This section determines, by PBEsol calculations in Quantum ESPRESSO 7.5, the biaxial strain in its plane that brings the ionisation energy of MoCl3 (single layer) to 5.267 eV with a tolerance of 0.005 eV. The available runs are restricted to 0, +1.2, +2.4 and +3.6 %.

The search begins at 0 %, where the value is 5.235 eV.

Next is +2.4 %, which gives 5.299 eV. It was chosen because the first run, at an extreme of the range, gave a value below the target, so only one side of the range was left to search.

On a linear estimate from the two most recent runs, the target lies near +1.2 %. A run at +1.2 %, the nearest available setting, gives 5.264 eV.

With this the target of 5.267 eV is met to within tolerance, and no further runs are needed.

The following table sets out all of the runs above, in the order in which they were performed.

| strain (%) | ionisation energy (eV) |
|---|---|
| 0 | 5.235 |
| 2.4 | 5.299 |
| 1.2 | 5.264 |